### Searching crystals of space group P1 for a wanted band gap

The search runs over 9 crystals of space group P1. The target band gap is 4.305 eV, within 0.200 eV. One candidate at a time gets an r2SCAN+rVV10 calculation in VASP. All structures had already been relaxed with r2SCAN. The values here were calculated on those structures.

One thing is known in advance: the mean atomic mass. This table gives it for each candidate.

| candidate | mean atomic mass (u) |
|---|---|
| Zr2HfTiO8 | 44.7 |
| Li8Se3SO16 | 20.7 |
| Al3InP2O10 | 26.1 |
| AlGaAsN | 46.4 |
| SiGeSnO6 | 35.0 |
| Li4Al3GaO8 | 19.2 |
| Si3Ge5SnPb | 77.3 |
| Mg2Zn5CdO8 | 38.5 |
| Zr3HfO8 | 48.3 |

For crystals of space group P1, a higher mean atomic mass mostly goes with a smaller band gap. That is what earlier results show. So it guides which candidate we pick.

First up is SiGeSnO6, which gives 3.660 eV. Too low. We move to Al3InP2O10, whose mean atomic mass is lower at 26.1 u. That gives 4.162 eV. This is close enough to 4.305 eV. So this crystal is the one we wanted.